Biaxial strain in the (001) plane as a control on the in-plane stress of Mn3Ga4Ni9 (P4/mmm)

This exercise finds the biaxial strain in the (001) plane giving Mn3Ga4Ni9 (P4/mmm) an in-plane stress of 0.6 GPa, within 0.2 GPa. All runs are PET-OMat-S calculations in UPET 0.3.1. The calculations can be set up for the following settings and no others: -1.6, -0.8, +0.8 and +1.6 %.

At +1.6 %, the first calculation yields 1.3 GPa. It is known that more stretching needs more tensile stress. The value so far is too high, so the next run uses -0.8 %, with a result of -1.0 GPa. Fitting a straight line to the last two results puts the target near +0.87 %. The run at +0.8 %, the nearest setting, gives 0.7 GPa. The result lies within the tolerance, and the target of 0.6 GPa is met after three runs.